Among 10 crystals of space group Pm, a crystal with a Young's modulus of 86.6 GPa (tolerance 2.0 GPa) is sought. Each candidate is calculated separately with MACE-MPA-0+D3(BJ) in MACE.

Earlier calculations give the following values of mean nearest-neighbour distance for the candidates.

\begin{tabular}{lr}
\hline
candidate & mean nearest-neighbour distance (Å) \\
\hline
MgZn2CdTe4 & 2.693 \\
Sc3SbTe4Se2 & 2.805 \\
GaIn7As2P6 & 2.522 \\
Zn3BeCd4S8 & 2.324 \\
SiGeSnN4 & 1.850 \\
AlGaIn2Se2S2 & 2.476 \\
ZrHfTi2S8 & 2.484 \\
Mg2ZnCdO4 & 1.993 \\
W2Mo2TeSe7 & 2.544 \\
AlGaIn3P5 & 2.432 \\
\hline
\end{tabular}

Earlier results for crystals of space group Pm show that those with a larger mean nearest-neighbour distance mostly have a lower Young's modulus. This guides the choice of candidates.

1. For GaIn7As2P6, the first crystal calculated, the Young's modulus comes out as 71.6 GPa.
2. To raise the result, Zn3BeCd4S8 is chosen, whose mean nearest-neighbour distance is smaller (2.324 Å). Its value is 59.6 GPa.
3. The result for Zn3BeCd4S8 moved away from the target, contrary to the rule of thumb. Mean nearest-neighbour distance therefore does not determine the outcome alone. The search continues. To raise the result, Mg2ZnCdO4 is chosen, whose mean nearest-neighbour distance is smaller (1.993 Å). Its value is 88.0 GPa.

The value lies within the tolerance around the target of 86.6 GPa, so this crystal is the one sought.